The task is to find, among 11 crystals that contain calcium, a crystal whose band gap is 3.72 eV to within 0.10 eV. I run PBEsol calculations in GPAW for one candidate after another. Before these calculations, I relaxed the crystal structures with PBE.

As a guide, here is the known mean atomic mass of each candidate.

```json
[
  {"candidate": "CaSiGe2S5", "structure": "Cm", "mean atomic mass (u)": 42},
  {"candidate": "SrCaTi2O6", "structure": "P4mm", "mean atomic mass (u)": 32},
  {"candidate": "CaTiO3", "structure": "cubic perovskite", "mean atomic mass (u)": 27},
  {"candidate": "CaZrGa2Pb2", "structure": "Amm2", "mean atomic mass (u)": 114},
  {"candidate": "BaCaMn2O6", "structure": "Fm-3m", "mean atomic mass (u)": 38},
  {"candidate": "CaBe3O4", "structure": "P-62c", "mean atomic mass (u)": 16},
  {"candidate": "SrCaZrTiO6", "structure": "I-4", "mean atomic mass (u)": 36},
  {"candidate": "Ca2TeO", "structure": "R-3m", "mean atomic mass (u)": 56},
  {"candidate": "Ca2TiSiO6", "structure": "P4/mmm", "mean atomic mass (u)": 25},
  {"candidate": "CaFe2PbO6", "structure": "P4/mmm", "mean atomic mass (u)": 45},
  {"candidate": "BaCaCu2O4", "structure": "Amm2", "mean atomic mass (u)": 46}
]
```

Among crystals that contain calcium, a higher mean atomic mass mostly goes with a smaller band gap, as earlier results show. This tells me which candidate to try.

1. I begin the search with CaZrGa2Pb2 and obtain a band gap of 0.00 eV.
2. The value falls short of the target, so I move to CaSiGe2S5, whose mean atomic mass of 42 u is lower. The calculation gives 0.48 eV.
3. Too low, so the next candidate should have a lower mean atomic mass. I pick CaBe3O4, with 16 u, which gives 3.78 eV.

So this is the crystal the search was after, and I stop here.